# Finding the pressure that gives CsLaTi2S6 (P-6m2) the wanted density

For CsLaTi2S6 (P-6m2), the density should come to 4.51 g/cm³, within 0.01 g/cm³, and the task is to find the pressure that does this. Calculations are made with PBEsol in Quantum ESPRESSO. The setup allows runs at 0, 1.5, 3 and 4.5 GPa, with no settings in between or beyond these.

I start at 0 GPa, which gives 4.40 g/cm³. So far the result is too low. It is known that pressure raises the density. That points to 1.5 GPa as the next setting, and it gives 4.51 g/cm³. With this result inside the tolerance, the search is complete after two runs.